The pressure of Hg (Pm-3m) should come to 2.3 GPa, within 0.4 GPa. The question is which volume per atom achieves this, and PBEsol calculations in the unnamed code settle it. The calculations could be run only at 23.525, 24.548, 25.571, 25.583 and 27.617 Å³.

A first run at 27.617 Å³ returns -2.3 GPa. The result is too low. Basic physics says that a smaller volume means a higher pressure. This makes 25.583 Å³ the sensible next setting. It returns 0.0 GPa. The last two runs define a straight line. It hits the target at roughly 23.549 Å³. At 23.525 Å³, the nearest setting, the value is 4.7 GPa. Following a straight line through the last two points leads to about 24.576 Å³. The nearest setting on offer is 24.548 Å³, and it yields 2.0 GPa. This meets the target closely enough, and the search ends.

The table that follows sums up the runs, from first to last.

| volume per atom (Å³) | pressure (GPa) |
|---|---|
| 27.617 | -2.3 |
| 25.583 | 0.0 |
| 23.525 | 4.7 |
| 24.548 | 2.0 |